Among 11 crystals of space group P-3m1, the aim is to find a crystal with a density of 6.2 g/cm³, within 0.1 g/cm³. The calculations use rev-vdW-DF2 in CP2K 2026.2 and treat one candidate at a time.

The candidates are listed below together with their known mean atomic masses.

```
candidate	mean atomic mass (u)
ZrSn3Se8	90
Ca2Bi2Se5	99
Ba2Bi2Se5	121
Sr2Bi2Se5	110
Nb3C2	61
WSeS	98
SbTe	125
MoSn3Se8	90
SrZn2P2	56
Al2Ge2Se5	66
Ga2Ge2Se5	76
```

For crystals of space group P-3m1, earlier results indicate that the mean atomic mass and the density tend to rise together: a higher mean atomic mass mostly means a higher density. The choice of candidates follows this.

1. The first result is that of Ca2Bi2Se5: 5.8 g/cm³.
2. The result lies below the target. The next candidate therefore has a higher mean atomic mass: Sr2Bi2Se5, at 110 u, which gives 6.0 g/cm³.
3. The last two results, joined by a straight line, point to a mean atomic mass of about 121 u. Running Ba2Bi2Se5 (121 u), the nearest remaining, gives 6.1 g/cm³.

This matches the target of 6.2 g/cm³, so the search stops with this crystal.